The target is a band gap of 0.29 eV for GaCuAsCl (I2_12_12_1), with a tolerance of 0.01 eV. The setting varied is biaxial strain in the (100) plane, and each point is calculated with PBE+D2 in Quantum ESPRESSO. The crystal structures had been relaxed with PBE before these calculations. Only -2.4, -1.6, -0.8 and 0 % can be used as settings for the runs.

The first run, at 0 %, gives 0.20 eV.

At the end of the range, the first run fell short of the target. That leaves the settings on one side only. With -1.6 %, the result is 0.26 eV.

A straight line through the two latest results crosses the target at roughly -2.40 %. With -2.4 % as the nearest available setting, the run gives 0.30 eV.

This meets the target within the tolerance, which ends the search.